Search over biaxial strain in the (001) plane for a target volume per atom of Sr3HfTiO7 (I4mm)

I wanted to know at which biaxial strain in the (001) plane the volume per atom of Sr3HfTiO7 (I4mm) reaches 13.5 Å³, within 0.1 Å³. I answered this with calculations using SevenNet-l3i5+D3(BJ) in SevenNet 0.13.0. Only the settings -2.4, -1.2, 0, +1.2 and +2.4 % are open to calculation here.

At 0 %, the first run gives 13.9 Å³.

The current value is too high. From physics, stretching a crystal usually gives it more volume. The next setting is therefore −1.2 %, and there the value is 13.7 Å³.

Drawing a straight line through the last two points puts the target at about −2.4 %. At −2.4 %, the closest available setting, the result is 13.4 Å³.

I accepted this value, since it lies within the tolerance, and made no further runs.